This section determines, by PBE+D3(BJ) calculations in Quantum ESPRESSO, the strain along [001] under uniaxial stress for which the minimum direct gap of AlGa2InP4 (P-4m2) is 1.403 eV, within 0.009 eV. Structural relaxation preceded these calculations and was performed with PBEsol. The admissible settings for a run are limited to 0, +1.5, +3 and +4.5 %.

The first run, at 0 %, gives 1.447 eV. At the limit of the range the value obtained was higher than required. The search therefore moves inward to +1.5 %, for which the calculation gives 1.427 eV. Drawing a straight line through the two latest results gives about +3.3 % for the target. The run is made at +3 %, the nearest available setting, and yields 1.384 eV. No setting was found. The results for +1.5 % and +3 % enclose the target of 1.403 eV without either lying within the tolerance. A straight line between them meets the target at about +2.3 %. Of the two, +3 % gives the nearer value, 1.384 eV.